### Which of the crystals with the zinc-blende structure has the wanted band gap?

We have 14 crystals with the zinc-blende structure. We look for one with a band gap of 1.7 eV, within 0.1 eV. Each candidate is calculated separately with revPBE, using FLEUR MaX-R8.1. Structure relaxation was done earlier, with PBEsol.

Each candidate comes with a known mean atomic mass, shown in the table.

```
candidate,mean atomic mass (u)
ZnO,41
MgS,28
SiGe,50
GaP,50
BAs,43
GaAs,72
AlP,29
ZnTe,96
LuS,104
InAs,95
BeS,21
HfN,96
CdTe,120
HgTe,164
```

Earlier results for crystals with the zinc-blende structure show that those with a higher mean atomic mass mostly have a smaller band gap. We use this to choose the next candidate. Start with SiGe. Its band gap is 0.6 eV. The value is below the target. The next candidate should have a lower mean atomic mass. We take BeS, whose mean atomic mass is 21 u. The result is 3.2 eV. By a linear estimate, the target needs a mean atomic mass of about 38 u. The nearest crystal left is ZnO, with 41 u. Its value is 0.8 eV. The last two results define a straight line. On it, the target falls at a mean atomic mass of about 34 u. AlP comes closest, with 29 u, and gives 1.7 eV. This matches the target of 1.7 eV, so this crystal is the answer.